Using CP2K with PBE+D4, runs for RbF (rock salt) at different values of biaxial strain in the (110) plane are made until the density comes within 0.01 g/cm³ of 3.70 g/cm³. Only -3, -2, -1 and 0 % are available as settings for the runs.

First run at −1 %: 3.75 g/cm³. Current result is too high, and stretching a crystal usually lowers its density. That points to 0 %, which comes out at 3.70 g/cm³. This meets the tolerance. Search finished.